Calculations with PBE in Quantum ESPRESSO are used to find the biaxial strain in the (111) plane that brings the minimum direct gap of AlSb (zinc blende) to 1.182 eV within 0.050 eV. Calculations are available only at the following settings: -1.2, 0, +1.2 and +2.4 %.

An initial run is made at 0 % and gives 1.281 eV. Since the result exceeds the target and the direction is not yet known, a further run is made at +1.2 %, giving 1.053 eV. Although the results for 0 % and +1.2 % enclose the target of 1.182 eV, neither lies within the tolerance, and no setting between them is available. The closest result is 1.281 eV, obtained with 0 %. A linear estimate puts the required setting at about +0.5 %.